At which strain along [0001] under uniaxial stress does the transverse strain of BaSrCaMgSi2O8 (P3m1) reach -0.244 %, within 0.060 %? Calculations with rigid-ion Morse in LAMMPS 22 Jul 2025 answer this. Runs could be performed at -3, -1.5, +1.5 and +3 % and at no other settings.

A first calculation at -3 % gives 0.676 %. Here the value was too high, and a crystal that is stretched in one direction usually shrinks across it. The next setting chosen on that basis was -1.5 %, giving 0.318 %. A straight line through the last two runs reaches the target at about +0.9 %. The nearest available setting is +1.5 %, which gives -0.281 %. The result falls within the tolerance, which concluded the search.

For reference, the following table gathers every run described above in the sequence in which it was made.

```
strain (%)  transverse strain (%)
-3                          0.676
-1.5                        0.318
1.5                        -0.281
```